## Finding a target Debye temperature among crystals that contain zinc

Calculations with MACE-MPA-0 in MACE, done one candidate at a time, were used to find which of 13 crystals that contain zinc has a Debye temperature of 309 K, within 10 K.

For guidance, the known mean atomic mass of every candidate is listed below.

| candidate | structure | mean atomic mass (u) |
|---|---|---|
| ZnNiSe2 | R-3m | 70.50 |
| ZnCdSn2Sb4 | I-4 | 112.78 |
| Mg2ZnPd | P4/mmm | 55.10 |
| LiMg2Zn | Heusler | 30.23 |
| ZnNi12Ge3 | Im-3m | 61.72 |
| Mg2ZnHg3O6 | C2/m | 67.65 |
| Ta2ZnCdO7 | Imma | 59.24 |
| Lu2ZnS4 | spinel | 77.65 |
| Mg2ZnCdAgAu | P3m1 | 88.54 |
| ZnSnSb2 | I-42d | 106.90 |
| Sc2Zn2AlGaO8 | Pm | 31.81 |
| MgZn3Cd4O8 | P1 | 49.88 |
| ZnGeO3 | C2/m | 37.20 |

Previous results for crystals that contain zinc say that a higher mean atomic mass mostly means a lower Debye temperature, at least within this group. The search relies on that.

Sc2Zn2AlGaO8 first: 547 K. Too high. Moving to a higher mean atomic mass, I ran Mg2ZnCdAgAu (mean atomic mass 88.54 u) and got 168 K. Fitting a line through the last two results gives a mean atomic mass of roughly 67.43 u. Of the remaining crystals, Mg2ZnHg3O6 comes closest with 67.65 u, and gives 259 K. From a straight-line estimate the target should lie at a mean atomic mass of about 56.17 u. Next is Mg2ZnPd (55.10 u), giving 302 K. That is close enough to 309 K to be within the tolerance, so this crystal is the one sought.